Which of 16 crystals of space group P4mm has an effective hole mass of 1.539 mₑ, within 0.100 mₑ? We calculate the effective hole mass for one candidate at a time, with r2SCAN+rVV10 in VASP. The minimum direct gap of every candidate is known from earlier calculations. Here they are.

| candidate | minimum direct gap (eV) |
|---|---|
| Zn2GeSn3O6 | 1.7 |
| MgSn5O6 | 1.6 |
| GeSnPb2F8 | 3.8 |
| MgSnO2 | 2.4 |
| MgSnS2 | 1.5 |
| CdGeO2 | 1.4 |
| GeSnS2 | 0.6 |
| PtGeO2 | 1.2 |
| Na2Cu2TeSe | 0.8 |
| CdPbO2 | 1.9 |
| Bi2BrClO2 | 3.1 |
| ZnPb3O4 | 2.0 |
| Ba2GeSnF8 | 3.9 |
| MgCdSn2O4 | 1.5 |
| Pb4TeSe3 | 0.4 |
| MgSn5S6 | 0.7 |

For crystals of space group P4mm, earlier results link minimum direct gap and effective hole mass. Where the minimum direct gap is larger, the effective hole mass is mostly larger too. This helps us pick candidates.

We begin with GeSnS2 and obtain 0.304 mₑ. The value is below the target. Next comes ZnPb3O4, whose minimum direct gap is larger at 2.0 eV. The result is 1.524 mₑ. This is the crystal we want. It took two runs to find it.